Among 13 films that contain scandium, one with a band gap of 0.49 eV within 0.10 eV is the goal. We compute the band gap candidate by candidate with PBE in VASP 6.6.1. The table below collects the mean nearest-neighbour distance of every candidate, taken from earlier calculations.

| candidate | crystal structure | film | mean nearest-neighbour distance (Å) |
|---|---|---|---|
| Sc2GeTe2Se2(010) | Imm2 | 8.7 Å | 2.6822 |
| Sc4GaIn(11-20) | P-6m2 | 7.4 Å | 2.9312 |
| Y3Sc5In2N10(100) | – | 8 Å, In at the surface | 2.1816 |
| ScB2N3(100) | C2/m | 15.9 Å | 1.5834 |
| YScN2(100) | P4/nmm | 6.7 Å | 2.1606 |
| Sc2GaN3(10-10) | P-3m1 | 10.9 Å | 2.0665 |
| CuScO2(11-20) | P6_3/mmc | 4.9 Å | 1.8939 |
| Sc5InN6(100) | C2/m | 9.6 Å | 2.1382 |
| ScGaO3(100) | C2/m | 6.3 Å | 1.9006 |
| LaScPt6(111) | – | 9 Å, La at the surface | 2.8074 |
| ScGaAu(11-20) | P6_3mc | 8.9 Å | 2.6907 |
| Y3Sc2InN6(010) | – | 7 Å, Y at the surface | 2.3102 |
| Sc2Si2O7(110) | C2/m | 15.4 Å | 1.7211 |

For films that contain scandium, earlier results link a larger mean nearest-neighbour distance to a smaller band gap in most cases, and the search relies on this link. We begin with CuScO2(11-20) and obtain 1.98 eV. That is too high, so the next candidate has a larger mean nearest-neighbour distance: Y3Sc2InN6(010), at 2.3102 Å. It gives 0.78 eV. To bring the result down, the next candidate is Sc2GeTe2Se2(010), whose mean nearest-neighbour distance of 2.6822 Å is larger. It gives 0.68 eV. The value lies above the target, and ScGaAu(11-20), with a larger mean nearest-neighbour distance of 2.6907 Å, comes next. The calculation yields 0.00 eV. This search ends without success. Judging by the guiding rule and the results to date, the wanted crystal should show a mean nearest-neighbour distance from 2.6822 Å to 2.6907 Å. The candidates not yet tried all lie outside that interval. The closest value comes from Sc2GeTe2Se2(010): 0.68 eV.